We determine the biaxial strain in its plane at which PbO (single layer) has an electron affinity of 2.021 eV. The tolerance is 0.005 eV. Calculations use PBE as implemented in VASP 6.6.1. Calculations are available only at -0.5, 0, +0.5 and +1 %.

We begin with -0.5 %, which gives 1.999 eV. The first run used a setting at one end of the range and gave a value that is too low. Only settings on one side remain. The next run therefore uses 0 %, which gives 2.018 eV. With this result inside the tolerance, the search stops.